# Finding a given elastic constant C11 among crystals that contain yttrium

An elastic constant C11 of 85.11 GPa, within 10.00 GPa, is sought among 11 crystals that contain yttrium. The elastic constant C11 of each candidate is obtained separately from a MACE-MPA-0 calculation in MACE.

The following table gives, for each candidate, the mean nearest-neighbour distance obtained in earlier calculations.

| candidate | mean nearest-neighbour distance (Å) |
|---|---|
| YScInN3 (I4mm) | 2.27 |
| YCoCuP2 (I-4m2) | 2.43 |
| YMg (CsCl type) | 3.30 |
| Y2O3 (Ia-3) | 2.27 |
| YBi (rock salt) | 3.17 |
| Y2MnNiO6 (P-6m2) | 2.00 |
| Y2InTl5 (I4/mmm) | 3.36 |
| YAl2 (cubic Laves) | 2.95 |
| Y2Te2O (P-6m2) | 2.74 |
| Y2PCl3 (P4/mmm) | 2.71 |
| KYHf2O6 (Fm-3m) | 2.22 |

For crystals that contain yttrium, earlier calculations indicate that where the mean nearest-neighbour distance is larger, the elastic constant C11 is mostly lower. This trend steers the search.

The first candidate is YCoCuP2, with a calculated elastic constant C11 of 226.72 GPa. To bring the result down, a crystal with a larger mean nearest-neighbour distance is needed, and YBi, with a mean nearest-neighbour distance of 3.17 Å, gives 120.94 GPa. That is too high, so a crystal with a larger mean nearest-neighbour distance is chosen next: Y2InTl5, whose mean nearest-neighbour distance is 3.36 Å. It gives 85.58 GPa. This result lies within the tolerance, and the crystal is the one sought.